Target for this search: a band gap of 1.914 eV, within 0.080 eV, among 10 sheets that contain gallium. The candidates are calculated one by one with PBEsol in GPAW 26.7.0.

The candidates and their mean nearest-neighbour distance, as obtained in earlier calculations, are as follows.

| candidate | mean nearest-neighbour distance (Å) |
|---|---|
| GaIn2Bi3Te3Se6 | 2.8068 |
| GaIn2Sb3Te3Se6 | 2.7744 |
| GaSb3Te2Se3S | 2.7045 |
| Ga6Te2Se3S | 2.4537 |
| Al4Ga2TeSe5 | 2.4708 |
| Ga6Te2SeS3 | 2.4479 |
| GaInTe2S | 2.7175 |
| GaTlSe2 | 2.5746 |
| GaIn2As3Te3Se6 | 2.6810 |
| Ga2InSb3Te9 | 2.8811 |

For sheets that contain gallium, previous results indicate that the band gap is mostly smaller when the mean nearest-neighbour distance is larger. This is used to order the candidates.

The first calculation, for Ga2InSb3Te9, yielded 0.000 eV.

Too low. Following the rule of thumb, Al4Ga2TeSe5 was chosen next for its smaller mean nearest-neighbour distance of 2.4708 Å, and it gave 1.949 eV.

The result matches the target of 1.914 eV, so this is the crystal that was looked for. The search took two runs.